Selecting from crystals that contain bismuth by band gap

Among 8 crystals that contain bismuth, the search looks for a band gap of 0.809 eV, within 0.100 eV. Each candidate receives its own calculation with HSE06 in VASP. A separate method, PBEsol, supplies the relaxed crystal structures used here. The table below gives the known mean atomic mass for all candidates.

| candidate | mean atomic mass (u) |
|---|---|
| AlFeBi2O6 (R3) | 59.7 |
| ScBiO3 (Pnma) | 60.4 |
| TaPb2BiO6 (I4/m) | 90.0 |
| ScFeBiSbO6 (R3) | 52.8 |
| Cs2InBiF6 (Fm-3m) | 70.4 |
| AlGaBi2 (P3m1) | 128.7 |
| LaAl2BiO6 (P4/nbm) | 49.8 |
| LiCr4BiO8 (I-4m2) | 39.4 |

Among crystals that contain bismuth, a higher mean atomic mass mostly goes with a smaller band gap, according to earlier results. The search uses this to choose candidates.

The search starts with LiCr4BiO8, whose band gap comes out at 3.189 eV. Since the value lies above the target, the search picks Cs2InBiF6, whose mean atomic mass of 70.4 u is higher. It gives 2.703 eV. Too high. A candidate with a higher mean atomic mass follows, namely AlGaBi2 at 128.7 u, and yields 0.000 eV. The result falls short of the target. The search moves to a lower mean atomic mass and takes TaPb2BiO6 (90.0 u), which gives 2.300 eV. After four runs, the search stops with no crystal found. The results and the guiding rule give the wanted crystal a mean atomic mass between 90.0 u and 128.7 u, yet none of the untried candidates lies there. AlGaBi2 comes closest, with 0.000 eV.